Question: at which biaxial strain in the (001) plane does the minimum direct gap of SnCO4 (Cc) reach 2.515 eV, within 0.008 eV? Calculations with PBEsol in Quantum ESPRESSO answer it. Runs are possible only at -2, -1, 0, +1 and +2 %.

The first try uses +1 % and yields 2.553 eV.

The value lies above the target, and a single point gives no direction. We therefore try -1 % and get 2.633 eV.

A straight line through the last two runs reaches the target near +1.9 %. The nearest available setting is +2 %, which gives 2.518 eV.

The result is close enough to the target of 2.515 eV. The search stops here.